# Which of the crystals of space group I4_1/amd has the required Sommerfeld coefficient

Our task is to find, among 13 crystals of space group I4_1/amd, a crystal whose Sommerfeld coefficient equals 12.07 mJ/(K²·mol of atoms) within 0.50 mJ/(K²·mol of atoms). Calculations with PBEsol+DMFT in w2dynamics are carried out for one candidate at a time. Before these calculations, the structures were relaxed with a different method, r2SCAN. The DMFT results are for the paramagnetic state at 600 K.

Earlier work has established the quasiparticle mass enhancement of all candidates. The values are as follows.

```
candidate  mass enhancement
MnB                   3.154
TiB                   1.147
VO2                   2.413
HfCuN2                1.006
TiB2                  1.075
NbB2                  1.057
TiS2                  1.046
NbO2                  1.104
TiSe2                 1.082
Al2Co                 1.291
Al2Ni                 1.081
CrB                   1.238
MoB                   1.081
```

The choice is guided by a tendency seen in earlier results for crystals of space group I4_1/amd: a larger quasiparticle mass enhancement mostly goes with a larger Sommerfeld coefficient. We begin with CrB, for which the calculation gives 1.49 mJ/(K²·mol of atoms). As the result is too low, we proceed to VO2, whose quasiparticle mass enhancement of 2.413 is larger. The calculation gives 12.34 mJ/(K²·mol of atoms). This crystal is therefore the one sought, and the search ends here.